Finding the pressure that gives TaVS5 (I4mm) a set density of states near the Fermi level

We calculate the density of states near the Fermi level of TaVS5 (I4mm) with rev-vdW-DF2 in VASP at several values of the pressure until it equals 0.547 states/eV per atom within 0.004 states/eV per atom. Before these calculations, the structures were relaxed using PBEsol. Runs are possible only at 0, 1.5, 3, 4.5 and 6 GPa.

At 0 GPa: 0.586 states/eV per atom. Since the first run, at an end setting, already gave a value that is too high, only one side is left. Next: 3 GPa, giving 0.545 states/eV per atom. The result is close enough to 0.547 states/eV per atom, so the search is complete after two runs. Interpolated, the value 0.547 states/eV per atom itself lies at about 2.85 GPa.